The task: find, among 11 crystals of space group I4mm, a crystal whose effective electron mass comes within 0.02 mₑ of 0.70 mₑ. VASP computes one candidate after the other with PBEsol.

The following table collects the minimum direct gap of each candidate, as known from earlier calculations.

| candidate | minimum direct gap (eV) |
|---|---|
| Ba4BiPSe | 0.4 |
| Ba2Ca2BiPS | 0.3 |
| KNa2AgO2 | 2.3 |
| Pb5Te2SeS2 | 0.5 |
| KNa2LiO2 | 1.9 |
| Ca3NbAlO7 | 1.0 |
| Ba4BiPS | 0.6 |
| LaMgInO4 | 1.6 |
| Mg5TeSe2S2 | 1.8 |
| Ba4BiPO | 0.5 |
| Sr3ZrTiO7 | 2.1 |

The search draws on a trend in earlier results for crystals of space group I4mm. Those with a larger minimum direct gap mostly show a larger effective electron mass.

The search starts with Ba4BiPO. Its effective electron mass is 0.17 mₑ. Too low. We turn to Sr3ZrTiO7, whose minimum direct gap is larger at 2.1 eV, and obtain 0.66 mₑ. On a straight line, the target sits at a minimum direct gap around 2.2 eV. We pick KNa2AgO2, whose minimum direct gap of 2.3 eV comes closest, and obtain 0.70 mₑ. This crystal fits the target, and the search finishes after three runs.